# The density of Ca2ZnCl2O2 (I4/mmm) as a function of pressure

We seek the pressure that brings the density of Ca2ZnCl2O2 (I4/mmm) to 3.993 g/cm³. The tolerance is 0.030 g/cm³. Calculations use r2SCAN in VASP. Calculations are available only at 0, 5, 10 and 15 GPa.

At 0 GPa, the result is 3.586 g/cm³. So far the value is too low. The next setting is 10 GPa, chosen because pressure raises the density. It gives 3.997 g/cm³. It matches the target of 3.993 g/cm³ within the tolerance. No further runs are needed.